**Which of the crystals that contain cadmium has the wanted elastic constant C11**

Among 10 crystals that contain cadmium, we looked for one with an elastic constant C11 of 290.77 GPa, allowing 10.00 GPa, and evaluated the candidates one by one with SevenNet-l3i5 in SevenNet. Earlier calculations give the formation energy of each candidate, listed below.

<table>
<tr><th>candidate</th><th>structure</th><th>formation energy (eV/atom)</th></tr>
<tr><td>CdCu2SiO4</td><td>P-3m1</td><td>-0.84</td></tr>
<tr><td>MnCdS2</td><td>P-3m1</td><td>-0.51</td></tr>
<tr><td>Zn2CdHg3Te6</td><td>P3m1</td><td>-0.30</td></tr>
<tr><td>CdO</td><td>rock salt</td><td>-1.02</td></tr>
<tr><td>CdFePtPb</td><td>P4mm</td><td>0.25</td></tr>
<tr><td>TiCd2SiO6</td><td>P4/mmm</td><td>-1.96</td></tr>
<tr><td>ZnCdSn2O6</td><td>R3</td><td>-1.46</td></tr>
<tr><td>GaInCdSe4</td><td>I-4</td><td>-0.61</td></tr>
<tr><td>Cd5Te2SeS2</td><td>R3m</td><td>-0.54</td></tr>
<tr><td>CdFeIrPb</td><td>P4mm</td><td>0.48</td></tr>
</table>

Among crystals that contain cadmium, a higher formation energy has mostly gone with a lower elastic constant C11 in earlier results, and this guides which candidate to try.

The first candidate is MnCdS2, whose elastic constant C11 comes out as 100.89 GPa. This is too low, so we turned to a crystal with a lower formation energy: TiCd2SiO6, whose formation energy is -1.96 eV/atom, gives 350.06 GPa. A linear estimate from the last two results points to a formation energy of about -1.61 eV/atom. Among those left, ZnCdSn2O6 (-1.46 eV/atom) is closest, with a result of 244.22 GPa. Taken together, the results so far and the rule guiding the search place the wanted crystal at a formation energy between -1.96 eV/atom and -1.46 eV/atom, but none of the remaining untried candidates falls in that range. The closest result was that of ZnCdSn2O6, at 244.22 GPa, so the search ends here after three runs without a match.